For TaPbSe2 (P-6m2), the pressure is sought at which the volume per atom equals 23.554 Å³ within 0.060 Å³. The search uses r2SCAN as implemented in VASP 6.6.1. The set of permitted settings is limited to 0, 1, 2, 3 and 4 GPa, and any run must use one of these.

Starting at 0 GPa yields 24.574 Å³. It is known that pressure lowers the volume per atom. With the present value too high, the search therefore moves to 2 GPa, which returns 23.880 Å³. A straight line through the last two runs reaches the target at about 2.9 GPa. The nearest available setting is 3 GPa, which gives 23.571 Å³. The result is within tolerance, which concludes the search.